Biaxial strain in the (010) plane needed for a given density in Ni2SiGe (Pmn2_1)

Runs with PET-OMat-S in UPET are used to find the biaxial strain in the (010) plane at which Ni2SiGe (Pmn2_1) reaches a density of 7.17 g/cm³. A deviation of up to 0.01 g/cm³ is accepted. The runs are limited to -2, -1, 0, +1 and +2 %.

At +1 %, the first run yields 6.97 g/cm³. So far the result is too low. Since stretching a crystal usually lowers its density, the next run uses -1 %. The result is 7.10 g/cm³.

A straight line through the two latest points suggests -2.1 %. Running at -2 %, as close as the settings allow, gives 7.16 g/cm³. This falls within the tolerance of the target value, 7.17 g/cm³. The search ends after three runs.